The aim is a crystal among 9 crystals with the zinc-blende structure whose density is 4.26 g/cm³, within 0.09 g/cm³. The density is obtained with RPBE+D4 in the unnamed plane-wave code for one candidate after another.

Below, each candidate is listed with its known mean atomic mass.

```
candidate,mean atomic mass (u)
CdS,72
SiC,20
BN,12
CdSe,96
CdTe,120
BeTe,68
ZnSe,72
GaP,50
HgSe,140
```

For crystals with the zinc-blende structure, earlier results link the mean atomic mass to the density: where the mean atomic mass is higher, the density is mostly higher. The choice of candidates follows this.

The search starts with CdTe, which gives 5.76 g/cm³. This is too high, so a crystal with a lower mean atomic mass is next: CdS, at 72 u. It gives 4.79 g/cm³. The last two results, joined by a straight line, point to a mean atomic mass of about 46 u. GaP, at 50 u, is the closest left and gives 4.25 g/cm³. This crystal meets the target of 4.26 g/cm³, so the search stops here.